Which of 9 crystals that contain nitrogen has a density of 14.9 g/cm³, within 0.1 g/cm³? The density is calculated with r2SCAN in VASP 6.6.1, one candidate at a time. The mean atomic mass of each candidate is already known:

```
candidate         mean atomic mass (u)
HfWN2 (P-6m2)                       98
Al3Ga4P3N4 (Cm)                     36
Ti8CN3 (P2/m)                       36
Y2Sc2AlN5 (C2/m)                    36
In6As5N (P3m1)                      90
Ga3P2N (Cc)                         48
AlB5N6 (R3)                         14
Sc3Al3In2N8 (Cm)                    35
Al4N3F3 (C2)                        21
```

Among crystals that contain nitrogen, a higher mean atomic mass has mostly gone with a higher density in earlier results, and the search uses this. We start with Al3Ga4P3N4 and obtain 4.2 g/cm³. Since that is too low, HfWN2, with a higher mean atomic mass of 98 u, is next. Result: 14.9 g/cm³. This crystal matches the target value 14.9 g/cm³, so the search stops after two runs.